Search over biaxial strain in the (0001) plane for a target volume per atom in GaIn3Te2S2 (P3m1)

Goal: a volume per atom of 31.432 Å³ (within 0.040 Å³) for GaIn3Te2S2 (P3m1), reached by changing the biaxial strain in the (0001) plane. Calculations were done with optB88-vdW in SIESTA 5.4.2. The possible settings were -0.75, 0, +0.75 and +1.5 %, and runs were restricted to these.

The search began at 0 %. The result was 30.849 Å³.

Because stretching a crystal usually gives it more volume and the last result was too low, the next setting followed directly: +1.5 %. Its run gave 31.427 Å³.

The value was within the tolerance, so we stopped after two runs.